Screening crystals with the Heusler structure that contain germanium for a set value of minimum optical phonon frequency

Candidates from a set of 8 crystals with the Heusler structure that contain germanium are calculated in turn, with PET-MAD-S 1.6 in UPET, until one has a minimum optical phonon frequency within 2 cm⁻¹ of 93 cm⁻¹.

The volume per atom of each candidate is known from earlier calculations and is listed below.

```
candidate  volume per atom (Å³)
RuWGe2                    14.34
LiIn2Ge                   21.80
LiPd2Ge                   13.69
Li2CdGe                   16.31
IrWGe2                    14.53
PtWGe2                    15.04
LiGa2Ge                   17.63
LiAg2Ge                   16.13
```

The choice is guided by earlier results for crystals with the Heusler structure that contain germanium. In these, a larger volume per atom mostly accompanies a lower minimum optical phonon frequency. LiGa2Ge is calculated first and gives a minimum optical phonon frequency of 77 cm⁻¹. A value below the target calls for a smaller volume per atom. The choice is Li2CdGe, whose volume per atom is 16.31 Å³, and its result is 85 cm⁻¹. A linear estimate places the target at a volume per atom of about 14.99 Å³. Among those not yet calculated, PtWGe2 comes closest with 15.04 Å³. It yields 127 cm⁻¹. By a linear estimate from the last two results, the target corresponds to a volume per atom near 16.07 Å³. LiAg2Ge, with 16.13 Å³, is the closest remaining candidate and gives 93 cm⁻¹. This crystal is the one sought, and the search ends.